## Elastic constant C11 as a selection criterion for crystals of space group R3c

Among 13 crystals of space group R3c, the one with an elastic constant C11 of 283 GPa, within 10 GPa, is sought. The elastic constant C11 is calculated with PBEsol in VASP for one candidate at a time.

For each candidate, the formation energy obtained in earlier calculations is shown below.

```
candidate  formation energy (eV/atom)
ZrCdO3                         −2.525
LiBiO3                         −1.309
CdTiO3                         −2.334
Na3AsS3                        −0.848
ZnSiO3                         −2.181
NaBiO3                         −1.189
AlGaSe3                        −0.610
LiTaO3                         −2.791
Au3AsS3                        −0.062
LiOsO3                         −1.407
AgNO3                          −0.346
NaNbO3                         −2.609
ZrZnO3                         −2.641
```

Among crystals of space group R3c, earlier results show that the elastic constant C11 is mostly lower where the formation energy is higher. The candidates are chosen with this in mind. A first calculation is made for NaBiO3, yielding 181 GPa. This result is below the target, so a crystal with a lower formation energy is taken next: ZnSiO3, whose formation energy is −2.181 eV/atom. It gives 512 GPa. From the last two results, a linear estimate points to a formation energy of roughly −1.495 eV/atom. Among those left, LiOsO3 is closest with −1.407 eV/atom. It returns 286 GPa. With this result inside the tolerance, the crystal is identified as the one sought, after three runs.